Finding the pressure that gives GaCuAsCl (I2_12_12_1) a chosen volume per atom

This search looks for the pressure that gives GaCuAsCl (I2_12_12_1) a volume per atom of 19.953 Å³, to within 0.200 Å³. Each run is a PBE calculation in the unnamed plane-wave code. Runs can be made at 0, 2, 4 and 8 GPa only.

A first calculation at 4 GPa yields 21.165 Å³.
So far the value was too high. The search moved to 8 GPa because pressure lowers the volume per atom. This run gave 19.815 Å³.
This is close enough to the target. The search took two runs in all.
Between the runs, an interpolation puts exactly 19.953 Å³ at about 7.59 GPa.